To find the biaxial strain in the (001) plane at which HgCl2 (Pnma) has a strain normal to the plane of -0.716 % (within 0.100 %), I ran a series of HSE06+D3 calculations in VASP. No settings other than -1, -0.5, +0.5 and +1 % can be used for the runs.

At -0.5 %, the calculation gives 0.566 %. Because a crystal that is stretched in a plane usually gets thinner across it, and the current value is too high, the appropriate next step is +1 %. The run there gives -1.264 %. Drawing a straight line through the two most recent points puts the target near +0.55 %, so the next run is at +0.5 %, the closest setting available, and it yields -0.676 %. This meets the target within the tolerance. The search is complete after three runs.

Below is a summary of every run mentioned above, listed in the order in which it was made.

```json
[
  {"strain (%)": -0.5, "normal strain (%)": 0.566},
  {"strain (%)": 1, "normal strain (%)": -1.264},
  {"strain (%)": 0.5, "normal strain (%)": -0.676}
]
```